Screening crystals that contain tantalum by volume per atom

Among 14 crystals that contain tantalum, we looked for one with a volume per atom of 17.3 Å³, allowing 0.2 Å³, and evaluated the candidates one by one with RPBE in Quantum ESPRESSO. Below, each candidate is shown with its known mean atomic mass.

```
candidate	mean atomic mass (u)
TaWMo2 (P2/m)	139.2
TaW (Cmmm)	182.4
TiTaAl5Co (P4/mmm)	52.8
TaN (WC type)	97.5
TaMo2N3 (R32)	69.1
TaWN (P3m1)	126.3
TaCo2Ru (P4/mmm)	100.0
Ta2MoN3 (R32)	83.3
LiTaO3 (R3c)	47.2
LuTaO4 (P-4m2)	70.0
TaC (rock salt)	96.5
TaNi2Ru (P4/mmm)	99.9
Li2TaNbO6 (P4/m)	38.4
TaNbP2 (P-6m2)	84.0
```

Among crystals that contain tantalum, a higher mean atomic mass has mostly gone with a larger volume per atom in earlier results, and this guides which candidate to try.

For TaC, the first candidate, the volume per atom is 11.3 Å³. The result is under the target, so the next choice was TaW, with its higher mean atomic mass of 182.4 u. It gives 17.3 Å³. That is close enough to the target, 17.3 Å³, and the search ends with this crystal after two runs.